# Identifying a crystal with the target formation energy among crystals that contain titanium

To find a formation energy of -2.11 eV/atom within 0.10 eV/atom among 12 crystals that contain titanium, candidates are calculated one at a time with SevenNet-0 in SevenNet 0.13.0.

The known mean atomic mass of the candidates is as follows:

| candidate | structure | mean atomic mass (u) |
|---|---|---|
| YTiCoNi | Pmc2_1 | 63.6 |
| Ti4CrFe2Co | R3m | 51.8 |
| BaNaTiBiO6 | F-43m | 51.3 |
| Hf2TiNb2N5 | Immm | 66.1 |
| TiW2 | I4/mmm | 138.5 |
| TiNb2C3 | P-3m1 | 45.0 |
| Ti2Mo2CN | Imm2 | 52.3 |
| SrCaTiSnO6 | P4mm | 39.0 |
| ZrHf2TiO8 | I-42m | 52.0 |
| Ti2Sb2O7 | Fd-3m | 41.0 |
| Ti6AlSn | P-3m1 | 54.1 |
| ZrTi2GeO8 | I-4m2 | 32.3 |

Earlier results for crystals that contain titanium show that those with a higher mean atomic mass mostly have a higher formation energy, which guides the choice.

We start with TiW2, whose formation energy comes out as -0.28 eV/atom. A lower mean atomic mass should lower the result, so Hf2TiNb2N5 (66.1 u) is calculated next, giving -1.48 eV/atom. Since the result is too high, we turn to a lower mean atomic mass and take BaNaTiBiO6 (51.3 u). It gives -2.09 eV/atom. The search therefore ends here, with this crystal as the one sought.